## Finding the share of Te replaced by Se at which GeSnSb2Te5 (Cm) reaches a set lattice parameter a

This search looks for the share of Te replaced by Se at which the lattice parameter a of GeSnSb2Te5 (Cm) equals 13.26 Å within 0.04 Å. Each run is a MACE-MPA-0 calculation in MACE. Only the following settings can be used for a run: 0, 40, 60, 80 and 100 %.

The run at 40 % comes first and gives 13.79 Å. Since the result is too high and one point does not show the direction, I add a run at 0 %. It yields 13.95 Å. The last step went the wrong way, so I run at 80 %, on the other side. It gives 13.38 Å. The straight line through the last two results crosses the target at about 97 %. At the nearest setting, 100 %, I get 13.19 Å. Between the neighbouring settings 80 % and 100 % the result passes 13.26 Å, but it lands within the tolerance at neither. The nearest result is 13.19 Å, at 100 %. A straight-line estimate places the target at about 93 %.

For reference, here are all the runs from this workflow in the order in which they were carried out.

| share replaced (%) | a (Å) |
|---|---|
| 40 | 13.79 |
| 0 | 13.95 |
| 80 | 13.38 |
| 100 | 13.19 |